The search concerned 13 crystals of space group P2/m. A mean nearest-neighbour distance of 2.165 Å, with a tolerance of 0.030 Å, was to be found, and the candidates were calculated one at a time at the PBEsol level with VASP. For all candidates, the mean atomic mass was known beforehand. The values are given below.

```
candidate      mean atomic mass (u)
Ni2CuAgSn4                     95.5
GaCd4CuO6                      56.6
ScGaSeS2                       51.6
Sr4ZrHf2SnO12                  55.5
Co2NiRuSi8                     41.9
GaInCu2O4                      47.0
ZrTa2NbN4                      75.3
CrNiPdPt                      103.0
CoNi2Pt3                      126.9
Cd2FeAgO4                      56.6
WMo                           139.9
ZrTiGe2O8                      34.4
HfW2MoO8                       64.2
```

In earlier results for crystals of space group P2/m, candidates with a higher mean atomic mass mostly showed a larger mean nearest-neighbour distance as well. The search is directed accordingly.

For GaInCu2O4, calculated first, the result was 1.892 Å. A result below the target was obtained, so ZrTa2NbN4 was selected, having a higher mean atomic mass of 75.3 u. The calculation gave 2.191 Å. This crystal meets the tolerance and is recorded as the result of the search, which required two runs.